Band gap of MgSiO3 (Cmcm) as a function of pressure

We look for the pressure that brings the band gap of MgSiO3 (Cmcm) to 7.69 eV. A deviation of 0.01 eV is allowed. The method is TASK, in VASP. The structures come from an earlier relaxation with HSE06. We can run the calculation at 0, 1.5, 3 and 4.5 GPa only.

At 4.5 GPa, the first run gives 7.85 eV. The first value was too high, and it came from an end setting. Only one direction is open. The next run uses 1.5 GPa and gives 7.69 eV. This is within the tolerance of the target value. We stop here after two runs.